**Finding the biaxial strain in the (11-20) plane that gives LiNiClO6 (P312) a wanted effective electron mass**

Using PBE in VASP 6.6.1, the effective electron mass of LiNiClO6 (P312) is calculated at several values of the biaxial strain in the (11-20) plane until it comes to 2.723 mₑ, within 0.007 mₑ. The calculations are limited to -1, 0, +1 and +2 %, and no other settings are possible.

We start at +2 % and obtain 2.825 mₑ. First run: extreme setting, value too high. Only the settings on one side remain, so 0 % comes next. Result: 2.702 mₑ.

Since the results at 0 % and +2 % bracket the target, we try +1 %, which lies in between, and get 2.719 mₑ. This is within the tolerance, so the search stops here. Between the runs, an interpolation puts the exact value of 2.723 mₑ at about +1.04 %.